Our question: at what biaxial strain in the (001) plane does the band gap of ZrI4 (C2/c) reach 1.440 eV, within 0.008 eV? We answer it with PBEsol calculations in GPAW 26.7.0. A note on structures. These were relaxed with PBE+D3(BJ) before the calculations here. Keep in mind that we cannot pick any setting we like. Runs exist for -2.25, -1.5, -0.75 and 0 % and nothing else.

The first run is at -2.25 %. It gives 1.417 eV. We started at the extreme setting. The value was too low. So we can only move in one direction, and -0.75 % comes next. It gives 1.492 eV. A linear estimate gives about -1.79 %. We pick -1.5 %, the closest available setting. The run gives 1.456 eV. So the available settings are not fine enough. The target of 1.440 eV falls between the results for -2.25 % and -1.5 %, two neighbours, and both miss. The closer result is for -1.5 %: 1.456 eV. A linear estimate places the target at about -1.81 %.